At which biaxial strain in the (0001) plane does the volume per atom of Pb2SeS (R-3m) reach 28.38 Å³, within 0.02 Å³? PET-MAD-S 1.6 calculations in UPET are used to find out. Calculations are available only at 0, +0.5, +1 and +1.5 %.

At +0.5 %, the first calculation yields 28.26 Å³. The search moves to +1.5 %, because the value is too low and stretching a crystal usually gives it more volume. The result there is 28.48 Å³. By a linear estimate, the target lies at about +1.05 %. The next run uses +1 %, the nearest available, and gives 28.37 Å³. This is within the tolerance, so the search ends after three runs.

The table gives every run in the order of execution.

```
strain (%)  volume per atom (Å³)
0.5                        28.26
1.5                        28.48
1                          28.37
```